Which of the crystals of four elements has the wanted formation energy

Search over 12 crystals of four elements. Target formation energy: -2.30 eV/atom within 0.08 eV/atom. Each candidate is a separate MS2 calculation in VASP. The mean nearest-neighbour distance of each candidate is known from earlier calculations. The table below lists them.

| candidate | structure | mean nearest-neighbour distance (Å) |
|---|---|---|
| Ca2SnPBr3 | P4/mmm | 2.938 |
| NbAlPb2O6 | Pmm2 | 2.019 |
| TaNbIn2O8 | P2 | 1.957 |
| Mg4HfTiSe8 | P222_1 | 2.571 |
| Rb2Y2S3O | Pm | 2.679 |
| Sr2TiPbO6 | Amm2 | 2.091 |
| CaGeSn2O6 | P4/mmm | 2.170 |
| TiNbPb2O6 | Pmm2 | 2.083 |
| Cd5Te2Se2S | Imm2 | 2.667 |
| Sr2HfTiO6 | C2/m | 2.096 |
| Ti2TaMoSi4 | Pmm2 | 2.610 |
| HfPtRuSi2 | I-4m2 | 2.449 |

For crystals of four elements, earlier results link mean nearest-neighbour distance and formation energy. A larger mean nearest-neighbour distance mostly means a higher formation energy. The next candidate is chosen on that basis. Candidate 1 is HfPtRuSi2. The calculated formation energy is -0.72 eV/atom. Too high. So the next pick has a smaller mean nearest-neighbour distance. TaNbIn2O8, with 1.957 Å, gives -2.46 eV/atom. Linear estimate: mean nearest-neighbour distance about 2.002 Å. Closest left: NbAlPb2O6, at 2.019 Å. Value: -2.24 eV/atom. This crystal fits. The search is complete after three runs.